# Searching among crystals that contain silicon for a chosen minimum direct gap

Among 15 crystals that contain silicon, is there one whose minimum direct gap comes to 1.12 eV, within 0.20 eV? The minimum direct gap of each candidate is worked out in turn, using G0W0@r2SCAN in VASP. Each structure had first been relaxed with r2SCAN, a separate method from that used for the calculations themselves.

The mean atomic mass of each candidate is already known, and is listed below.

```
candidate           mean atomic mass (u)
TiSi2C3 (P3m1)                        23
ZnSiO3 (R-3)                          28
Si2GeSnO8 (Pm)                        31
Si4Sn (C2/m)                          46
TiSi2GeO8 (Pm)                        25
BaSi2 (Pnma)                          64
Si3SnO8 (Cmmm)                        28
Li4SiGeS6 (P1)                        27
Si3GeO8 (Cmmm)                        24
SiSn (zinc blende)                    73
Si2GeSn3N8 (Cm)                       43
Cu4SiGeS6 (P1)                        46
Si3GeO8 (Pmmm)                        24
ZrSi4C5 (P3m1)                        26
Si4SnC5 (P3m1)                        29
```

Looking at earlier results for crystals that contain silicon, a higher mean atomic mass generally comes with a smaller minimum direct gap. This trend, limited to crystals that contain silicon, shapes the search. We start with Si4SnC5, which gives 3.33 eV. Too high, so we turn to a higher mean atomic mass, choosing Si4Sn (46 u), which gives 1.00 eV. This is the crystal being sought, so the search ends here.